# ZnGeP2 (chalcopyrite): the pressure needed for a target volume per atom

The aim is the pressure at which the volume per atom of ZnGeP2 (chalcopyrite) comes to 15.5 Å³, within 0.2 Å³. The runs use LDA in the unnamed code. No setting other than -2, -1, 0, 0.9, 2.1, 4.5, 9, 15, 22.5 and 30 GPa can be run.

At 0 GPa, the first run yields 19.2 Å³. The current value is too high, and pressure lowers the volume per atom. This points to 15 GPa as the next setting. It gives 16.9 Å³. The linear estimate from the last two runs is about 24.13 GPa. The closest setting available is 22.5 GPa, which gives 16.1 Å³. By a linear estimate the target lies at about 28.13 GPa. The run at 30 GPa, the nearest setting, gives 15.5 Å³. That result meets the target of 15.5 Å³ within the tolerance. The search stops after four runs.